The search covers 12 crystals of the CsCl type. The target is a linear thermal expansion coefficient at 300 K of 20.83 ×10⁻⁶/K with a tolerance of 0.60 ×10⁻⁶/K, and each candidate is calculated singly with PBEsol in Quantum ESPRESSO.

The Debye temperature of every candidate is known from earlier calculations. The following table collects these values.

```
candidate  elastic Debye temperature (K)
NbW                                  331
RbCl                                 197
YMg                                  274
GaCo                                 422
CaCd                                 235
MnSi                                 651
ZrZn                                 335
TiOs                                 441
BaLi                                 150
HfOs                                 341
ReW                                  362
CaHg                                 196
```

Earlier results for crystals of the CsCl type show that the Debye temperature and the linear thermal expansion coefficient at 300 K mostly move in opposite directions. This trend guides the choice of candidates. First, ZrZn is examined. Its linear thermal expansion coefficient at 300 K is 9.09 ×10⁻⁶/K. This result is too low. A crystal with a lower Debye temperature is taken next. This is CaHg, with a Debye temperature of 196 K, and it gives 21.55 ×10⁻⁶/K. The last two results define a straight line that meets the target at a Debye temperature near 204 K. The candidate RbCl, with 197 K, comes closest. The calculation gives 51.04 ×10⁻⁶/K. The rule of thumb fails for RbCl, whose result lies further from the target. Other factors besides the Debye temperature must play a role. The search proceeds. Since the result is too high, a candidate with a higher Debye temperature is chosen. YMg has a Debye temperature of 274 K and gives 14.27 ×10⁻⁶/K. A straight line through the last two results puts the target at a Debye temperature of about 260 K. Of the remaining candidates, CaCd comes nearest, with 235 K. It gives 20.88 ×10⁻⁶/K. With this result the sought crystal is found. The search is complete.